Finding which of the 16 crystals that contain phosphorus has a minimum optical phonon frequency of 173 cm⁻¹, within 5 cm⁻¹, meant calculating the candidates one after the other, which I did with PET-OMAD-S in UPET. Each candidate's bulk modulus was already available from earlier calculations, and the table below lists them.

```
candidate   structure  bulk modulus (GPa)
CaTiPN            R3m               125.1
B5Sb2P3           R3m               134.5
Ga2InAsP2       I-4m2                68.3
Al3GaPN3         P3m1               146.7
Nb6AlP           Pm-3               154.8
In4Sb3P         P-43m                47.2
Cd2SiSnP4         I-4                71.9
YCuAsP         P4/nmm               103.7
Sc2Cd2P2C       P-6m2                92.4
Al3Ga3Sb5P       P3m1                52.3
GaIn2P3         I-4m2                69.0
Rb4HgP2          R-3m                15.6
MoP            I4_1md               220.3
GaInAsP          Pmm2                64.1
TaVMoP3           P-6               197.3
Al5GaPN5         P3m1               162.3
```

For crystals that contain phosphorus, earlier results show the bulk modulus and minimum optical phonon frequency mostly rise together: where the bulk modulus is higher, the minimum optical phonon frequency is mostly higher as well. That guided the choice.

For GaInAsP, the first one I calculated, the result was 66 cm⁻¹. The value fell short, so I went on to TaVMoP3, whose bulk modulus of 197.3 GPa is higher. It came out at 170 cm⁻¹. That makes this crystal the one being looked for, and the search stops here.